The goal here is to find the share of Sb replaced by As at which GaAlSb2 (P-4m2) has a density of 4.719 g/cm³, within 0.020 g/cm³. We answer this with PET-MAD-S 1.6, using UPET. Calculations are available at 0, 25, 50, 75 and 100 % and at no other settings.

The first run, at 25 %, gives 4.781 g/cm³. The value is above the target. With only one run, the direction is not yet known, so we try 50 % next, which gives 4.711 g/cm³. That is close enough to 4.719 g/cm³, and no further runs are needed. For exactly 4.719 g/cm³, interpolation between the runs gives a setting of about 47.1 %.